Our question: among 11 crystals of four elements, which one has a formation energy of −0.6785 eV/atom, to within 0.1000 eV/atom? Each candidate is calculated separately with r2SCAN in VASP.

Here is the mean nearest-neighbour distance for each candidate, as found in earlier calculations.

```
candidate   structure  mean nearest-neighbour distance (Å)
YAl2InN4         Pmmm                                2.225
TaCu3Se2S2       Cmm2                                2.351
La2YTaO7         Cmmm                                2.151
CsLuSeS          P2/m                                2.949
Sr2HfPbO6       Fm-3m                                2.230
ZrHfSi2O8          Pm                                1.733
Pb8TeSe3S4         Pm                                3.019
InCuSi2O6          R3                                1.829
TaNbW2C4         P2/m                                2.199
HfAl2SnO6      P4/mmm                                1.974
Sr2TaBiO6      P4/mmm                                2.231
```

A useful pattern from earlier results: among crystals of four elements, a larger mean nearest-neighbour distance mostly comes with a higher formation energy. We will use this as a guide.

1. First up is Sr2HfPbO6, for which we obtain −2.7896 eV/atom.
2. The result is below the target. Following the rule of thumb, we move to a larger mean nearest-neighbour distance and choose CsLuSeS (2.949 Å), which gives −2.0103 eV/atom.
3. Since the value falls short, we look for a larger mean nearest-neighbour distance. Pb8TeSe3S4 has 3.019 Å, and its result is −0.6446 eV/atom.

This is within the tolerance of the target, so this crystal is the one we were looking for.